Screening crystals that contain phosphorus by elastic constant C44

Among 13 crystals that contain phosphorus, the aim was an elastic constant C44 of 33.82 GPa to within 1.00 GPa. Each candidate was calculated in turn with PBEsol in GPAW. Values of volume per atom for all candidates were already available from earlier calculations:

| candidate | structure | volume per atom (Å³) |
|---|---|---|
| CaCd2P2 | P-3m1 | 21.63 |
| AlP | rock salt | 16.00 |
| In3SbP2 | I-4m2 | 28.05 |
| AlCdPS | R3m | 22.17 |
| In2AsP | R3m | 26.63 |
| YZnAgP2 | P3m1 | 18.67 |
| AlP | wurtzite | 20.53 |
| CaAlPO | P6_3mc | 17.34 |
| CdSiP2 | I-42d | 20.92 |
| Ga2AsP | P-4m2 | 21.78 |
| B2PN | R3m | 8.72 |
| InP | wurtzite | 25.31 |
| Cs4HgP2 | R-3m | 43.18 |

Among crystals that contain phosphorus, earlier results had shown that the elastic constant C44 was mostly lower where the volume per atom was larger. We used this to pick candidates.

The elastic constant C44 of AlP (wurtzite), the first candidate, was 35.76 GPa. This was too high, so the next candidate had a larger volume per atom: CdSiP2, at 20.92 Å³. It gave 54.47 GPa. The result for CdSiP2 moved away from the target, against the rule of thumb, so the volume per atom was not all that counted. The search went on. To bring the value down, we picked InP, with a larger volume per atom of 25.31 Å³, and obtained 26.69 GPa. Following a straight line through the last two points to a volume per atom of about 24.18 Å³, we chose AlCdPS (22.17 Å³). The result was 26.50 GPa. The step to AlCdPS led away from the target, against expectation, so the volume per atom did not tell the whole story. The search continued. To bring the value up, we picked CaCd2P2, with a smaller volume per atom of 21.63 Å³, and obtained 34.07 GPa. With this result the crystal was identified, and the search was complete.